Which of 12 crystals of two elements has a product of resistivity and mean free path of 11.23 ×10⁻¹⁶ Ω m², within 0.20 ×10⁻¹⁶ Ω m²? The product of resistivity and mean free path is calculated with r2SCAN in the unnamed plane-wave code, one candidate at a time.

Values of volume per atom for all candidates are available from previous calculations:

| candidate | structure | volume per atom (Å³) |
|---|---|---|
| Cu2Sn | P4/nmm | 15.7 |
| LiCd | Fd-3m | 18.6 |
| LiMg | P4/mmm | 20.2 |
| HfGe | Cmcm | 18.1 |
| TaAl | P4/mmm | 16.6 |
| VMo | CsCl type | 14.3 |
| LiCu2 | P6/mmm | 12.3 |
| AgAu5 | R32 | 17.5 |
| TaC | WC type | 11.5 |
| YPt3 | Cu3Au type | 17.2 |
| YCu | CsCl type | 20.8 |
| InP | rock salt | 20.7 |

In earlier results for crystals of two elements, the product of resistivity and mean free path is mostly larger when the volume per atom is larger. This relation is used to select the next candidate.

1. The search starts with LiMg, which gives 9.82 ×10⁻¹⁶ Ω m².
2. The value lies below the target, so YCu, whose volume per atom is larger at 20.8 Å³, is calculated next. It gives 11.28 ×10⁻¹⁶ Ω m².

This lies inside the tolerance, which identifies this crystal as the one sought.